This search looks for a crystal among 14 crystals that contain tungsten whose density comes to 15.77 g/cm³, to within 0.50 g/cm³. Each is calculated in turn with PBEsol in VASP. Available beforehand: mean atomic mass for every candidate.

| candidate | mean atomic mass (u) |
|---|---|
| TaWMo (I4mm) | 154 |
| Ta3W2C5 (Immm) | 97 |
| Hf2W3N5 (I4/mmm) | 98 |
| NbW (Cmm2) | 138 |
| CrW2S6O3 (Cmmm) | 55 |
| HfWMo2N2 (P4mm) | 97 |
| Ta2NbWO8 (P-1) | 64 |
| Nb2WMoO8 (Pmmm) | 49 |
| CrOsW2O12 (Imm2) | 50 |
| ZnWO3 (R-3c) | 59 |
| NbWSi3Ge (Pm) | 72 |
| W3MoSi7Ge (Imm2) | 76 |
| W7Mo (P-4m2) | 173 |
| ReW4 (R-3m) | 184 |

Earlier results on crystals that contain tungsten show a trend: where mean atomic mass is higher, density is mostly higher. Candidates are chosen with this in mind.

The first crystal calculated is Nb2WMoO8, with a density of 7.27 g/cm³. This lies below the target. A crystal with a higher mean atomic mass is tried next: NbW, at 138 u. The result is 13.96 g/cm³. The last two points, joined by a straight line, reach the target at mean atomic mass ≈ 162 u. Next TaWMo (154 u): 15.81 g/cm³. That matches the target of 15.77 g/cm³, so this crystal is the answer. Search closed after three runs.